### Which biaxial strain in the (001) plane gives MgHgI4 (P-4m2) the wanted maximum zone-centre phonon frequency without LO shift

For MgHgI4 (P-4m2), the biaxial strain in the (001) plane is sought that brings the maximum zone-centre phonon frequency without LO shift to 290.9 cm⁻¹, within 0.9 cm⁻¹, using PBE+D3(BJ) calculations in GPAW 26.7.0. No setting other than -1.5, -0.75, 0, +0.75 and +1.5 % can be run.

The first run, at 0 %, gives 300.1 cm⁻¹. The value lies above the target. With one point the direction is unknown, so a second run follows at +0.75 %, giving 295.6 cm⁻¹. A straight line through the last two runs reaches the target at about +1.53 %. The nearest available setting, +1.5 %, gives 291.2 cm⁻¹. This matches the target within the tolerance. The search ends here, after three runs.